Goal: find, among 15 crystals of four elements, a crystal with an effective electron mass of 1.04 mₑ, within 0.03 mₑ. We run LAK in VASP on one candidate at a time. For the structures, we started from ones relaxed with PBE. From earlier calculations we already know the minimum direct gap for every candidate. The table lists them.

| candidate | minimum direct gap (eV) |
|---|---|
| KLiTa2O6 (Pmm2) | 2.97 |
| AlGaSnO5 (P2/m) | 2.95 |
| SiGePbO6 (P2) | 1.96 |
| AlInB2N4 (R3m) | 1.21 |
| LaYAl2O6 (R32) | 5.34 |
| LiAlSn2O6 (Pmm2) | 1.26 |
| BaSn2PbO6 (Amm2) | 2.57 |
| LaScAl2O6 (P3m1) | 3.81 |
| Ba2CaHf3O9 (Amm2) | 4.62 |
| YSc2InN4 (I-4m2) | 1.40 |
| MgHgTeSe (R3m) | 0.64 |
| Al4In4P7N (Cm) | 0.52 |
| Sr2TiPbO6 (I4/m) | 2.09 |
| Cu3TeS3Cl (R3m) | 1.15 |
| K2CdSiSe4 (I-4) | 2.68 |

So to pick the next candidate, we lean on what earlier results show for crystals of four elements: those with a larger minimum direct gap mostly have a larger effective electron mass. The first candidate is Sr2TiPbO6, which gives 0.39 mₑ. Too low. Next is Ba2CaHf3O9, whose minimum direct gap is larger at 4.62 eV, and it gives 0.65 mₑ. Since the result is below the target, we pick LaYAl2O6 with its larger minimum direct gap of 5.34 eV. That gives 1.25 mₑ. If you put the results so far next to the rule that guided the search, the window for minimum direct gap is 4.62 eV to 5.34 eV. That's where the crystal we're after should be. The trouble is that none of the remaining candidates lands there. Our nearest result is for LaYAl2O6: 1.25 mₑ.